We ask at which pressure the mean nearest-neighbour distance of Nb (bcc) reaches 2.8465 Å within 0.0030 Å, and answer this with EAM calculations in LAMMPS 22 Jul 2025. We compute this quantity only at 0, 3, 6 and 12 GPa.

A first calculation at 0 GPa gives 2.8647 Å. The value so far is too high. Since pressure usually brings the atoms closer together, the next run uses 6 GPa, which gives 2.8319 Å.

The straight line through the two most recent points crosses the target at roughly 3.3 GPa. Running at 3 GPa, as close as the settings allow, gives 2.8476 Å. With this value inside the tolerance around the target of 2.8465 Å, the search concludes.